## Which of the crystals that contain chlorine has the wanted linear thermal expansion coefficient at 300 K?

Here we search among 13 crystals that contain chlorine for one with a linear thermal expansion coefficient at 300 K of 16.30 ×10⁻⁶/K, within 1.00 ×10⁻⁶/K. Each candidate is calculated in turn with PBEsol in VASP 6.6.1. The following table summarises what earlier calculations tell us about the bulk modulus of each candidate.

| candidate | structure | bulk modulus (GPa) |
|---|---|---|
| CsRb2Cl3 | P-3m1 | 19.5 |
| Li3AgCl4 | Pm-3m | 41.3 |
| Na4ICl3 | Pm-3m | 22.3 |
| BaSr3Cl8 | Pm-3m | 36.9 |
| K4Br3Cl | Pm-3m | 16.1 |
| K4HCl3 | Pm-3m | 17.9 |
| Sr2NCl | R-3m | 53.3 |
| Rb4ICl3 | Pm-3m | 14.2 |
| AlCl3 | R-3c | 41.8 |
| CsCl | CsCl type | 18.7 |
| Cs2AgSbCl6 | Fm-3m | 30.9 |
| NaAg3Cl4 | Pm-3m | 49.1 |
| RbCl | CsCl type | 20.3 |

For crystals that contain chlorine, earlier results suggest that the linear thermal expansion coefficient at 300 K is mostly smaller where the bulk modulus is higher. We let this guide the search.

For the first candidate, CsCl, the calculation gives 49.26 ×10⁻⁶/K.

That is too high, so next comes a crystal with a higher bulk modulus: Sr2NCl, whose bulk modulus is 53.3 GPa. It gives 16.25 ×10⁻⁶/K.

At 16.25 ×10⁻⁶/K, the value for Sr2NCl meets the target of 16.30 ×10⁻⁶/K, and we stop after two runs.